**A crystal with the wanted electron affinity among films that contain silicon**

Which of the 11 films that contain silicon has an electron affinity of 2.37 eV, give or take 0.08 eV? I checked one candidate at a time with PBEsol calculations in GPAW 26.7.0. From calculations done before, the band gap of each candidate is as follows:

| candidate | crystal structure | film | band gap (eV) |
|---|---|---|---|
| Si6Ge3C(010) | Cm | 3.8 Å | 0.698 |
| Si2Sn(101) | I4_1/amd | 4.0 Å, H-capped | 1.160 |
| ZnSiN2(11-20) | P3m1 | 7.6 Å | 1.125 |
| HfSiC2(11-20) | P3m1 | 6.6 Å | 1.123 |
| Y2Si2O7(010) | P2_1/c | 16.2 Å | 4.250 |
| SiGe(100) | Imm2 | 5.9 Å, H-capped | 1.397 |
| Si2Ge(010) | Imma | 11.7 Å, H-capped | 0.766 |
| ZrSiC2(11-20) | R3m | 8.2 Å | 0.742 |
| Mg2SiO4(010) | Pbam | 4.4 Å | 2.839 |
| Si3Ge4C(010) | Cm | 9.4 Å | 0.194 |
| SiGe3(110) | C2/m | 11.4 Å, H-capped | 0.951 |

For films that contain silicon, previous results suggest that the band gap and the electron affinity mostly move in opposite directions. Candidates with a larger band gap should therefore have a smaller electron affinity, and I chose on that basis.

The first candidate was SiGe(100), and its electron affinity came out as 3.30 eV. That is too high, so the next candidate needed a larger band gap: Mg2SiO4(010), with 2.839 eV. It gave 2.34 eV. That matches the target of 2.37 eV, so the search among the crystals ended here after two runs.